**Finding the biaxial strain in the (11-20) plane that gives CaZnO2 (P3m1) a target band gap**

The study seeks the biaxial strain in the (11-20) plane at which CaZnO2 (P3m1) has a band gap of 1.57 eV, within 0.01 eV. We run LDA in VASP to find it. Runs are available at -4.5, -3, -1.5 and 0 % and at no other setting.

A first calculation at 0 % gives 1.64 eV. The opening run at the edge of the range returns a value above the target. That leaves settings on one side only, and -1.5 % comes next, with a result of 1.61 eV.

A straight line through the two latest points meets the target near -3.5 %. At -3 %, the closest available setting, we obtain 1.57 eV. The result lies within the tolerance, which ends the search after three runs.